# Search among crystals that contain hafnium for a crystal with a given band gap

This search looked for a crystal among 14 crystals that contain hafnium whose band gap was 0.40 eV to within 0.03 eV. Each candidate was calculated separately with PBE in CP2K 2026.2. Before these calculations, the structures had been relaxed with PBE+D3(BJ). Each candidate is listed below with its mean atomic mass, which was known before the search.

```
candidate	mean atomic mass (u)
HfSnS4 (P3m1)	70.91
ZrHfSe2S2 (P3m1)	81.96
HfReSe2S2 (P3m1)	97.79
Hf4Se3S5 (Cm)	92.60
HfWSe2S2 (P-6m2)	97.40
ZrHfSe4 (C2/m)	97.60
ZrHf3Se7S (Cm)	100.96
HfNbPtSe6 (P3m1)	104.48
ZrHf2S6 (R-3)	71.17
Hf3TiSe4S4 (P3m1)	85.62
ZrHf3Se4S4 (Pm)	89.23
HfTa2SeS5 (P3m1)	86.63
Hf2SnSe3S3 (Cm)	89.86
Hf2P3I3 (Pm)	103.83
```

Earlier results for crystals that contain hafnium showed that those with a higher mean atomic mass mostly had a smaller band gap. This guided the choice of candidates. ZrHf3Se7S was calculated first and gave 0.27 eV. To bring the value up toward the target, ZrHfSe4 was taken next for its lower mean atomic mass of 97.60 u. The result was 0.15 eV. With ZrHfSe4, the value went the wrong way despite the rule of thumb, so mean atomic mass was not the only factor. The search was continued. Since the last result fell short of the target, ZrHf3Se4S4 was tried next, as its mean atomic mass of 89.23 u was lower. It gave 0.40 eV. The tolerance was met with this crystal, and the search ended.